TaSnS4 (single layer): adjusting biaxial strain in its plane to reach a chosen mean nearest-neighbour distance

Goal: find the biaxial strain in its plane at which the mean nearest-neighbour distance of TaSnS4 (single layer) reaches 2.5062 Å, within 0.0008 Å. We run MACE-MPA-0 calculations in MACE. We can run the calculations only at -1.2, 0, +1.2 and +2.4 %.

We begin with −1.2 %, which yields 2.5008 Å. The value so far is too low. Since stretching a crystal usually moves its atoms apart, the next run moves to +1.2 %, which gives 2.5109 Å.

The linear estimate from the last two runs points to +0.1 %. We run at 0 %, the closest setting we have, and get 2.5058 Å. The value is close enough to 2.5062 Å, so the search closes after three runs.